Which of the crystals of space group I-42d has the wanted linear thermal expansion coefficient at 300 K

I looked for a crystal among 14 crystals of space group I-42d whose linear thermal expansion coefficient at 300 K is 12.9 ×10⁻⁶/K, allowing 0.4 ×10⁻⁶/K either way, using PET-OMAD-S in UPET 0.3.1 on one candidate at a time.

I list the Debye temperature of each candidate here, as known from earlier calculations.

\begin{tabular}{lr}
\hline
candidate & elastic Debye temperature (K) \\
\hline
CuInS2 & 262.25 \\
TiAlN2 & 671.08 \\
LiGaTe2 & 169.19 \\
AlAgSe2 & 193.09 \\
MgGeN2 & 608.44 \\
CuBS2 & 538.62 \\
BeSnSb2 & 234.71 \\
CdSnAs2 & 228.50 \\
LiGaSe2 & 230.69 \\
GaCuS2 & 349.15 \\
MgSnAs2 & 237.42 \\
ScInN2 & 388.70 \\
LiAlTe2 & 177.98 \\
GaAlSb2 & 258.34 \\
\hline
\end{tabular}

Among crystals of space group I-42d, a higher Debye temperature has mostly gone with a smaller linear thermal expansion coefficient at 300 K in earlier results, so I let that guide which candidate to try.

Starting with GaCuS2, I obtain a linear thermal expansion coefficient at 300 K of 7.7 ×10⁻⁶/K. The result is too low. Next is LiGaTe2, whose Debye temperature is lower at 169.19 K, and it gives 16.7 ×10⁻⁶/K. Drawing a straight line through the two most recent results, the target corresponds to a Debye temperature of roughly 245.17 K. Of the candidates left, MgSnAs2 (237.42 K) is nearest, and its result is 3.2 ×10⁻⁶/K. The last two results define a straight line that reaches the target at a Debye temperature of about 188.40 K. Of the candidates not yet calculated, AlAgSe2 (193.09 K) is closest, and its result is 7.1 ×10⁻⁶/K. That is too low, so I take a crystal with a lower Debye temperature: LiAlTe2, with 177.98 K. It gives 12.7 ×10⁻⁶/K. This crystal meets the target within the tolerance, and I stopped after five runs.